Control of strain normal to the plane in PdPtSe4 (P2_1/c) by biaxial strain in the (001) plane

This section searches for the biaxial strain in the (001) plane that gives PdPtSe4 (P2_1/c) a strain normal to the plane of 0.191 %, with a tolerance of 0.040 %. All runs use rev-vdW-DF2, as implemented in VASP 6.6.1. Calculations are available only at -1, -0.5, +0.5 and +1 %.

The search begins at +1 %, with a result of -0.384 %. The value so far is too low. Since a crystal that is stretched in a plane usually gets thinner across it, the next setting is -0.5 %, which gives 0.211 %.

The result lies within the tolerance, so the search stops here. Exactly 0.191 % would require about -0.450 %, as interpolation between the runs shows.